# Tuning the volume per atom of Mg5CdO6 (C2/m) by biaxial strain in the (001) plane

For Mg5CdO6 (C2/m), the biaxial strain in the (001) plane is sought at which the volume per atom equals 10.07 Å³ to within 0.02 Å³. The runs are done with PET-MAD-S 1.6 in UPET. Runs are available only at -0.75, 0, +0.75 and +1.5 %.

A first calculation at 0 % yields 9.96 Å³. So far the value was too low. The next setting, +1.5 %, lies on the side indicated by the fact that stretching a crystal usually gives it more volume. Its result was 10.19 Å³. A linear estimate from the last two results puts the target near +0.72 %. The closest setting is +0.75 %, which gives 10.08 Å³. The value is close enough to the target, so no further run is needed. The search took three runs.

Below, each run appears in the order in which it was made.

| strain (%) | volume per atom (Å³) |
|---|---|
| 0 | 9.96 |
| 1.5 | 10.19 |
| 0.75 | 10.08 |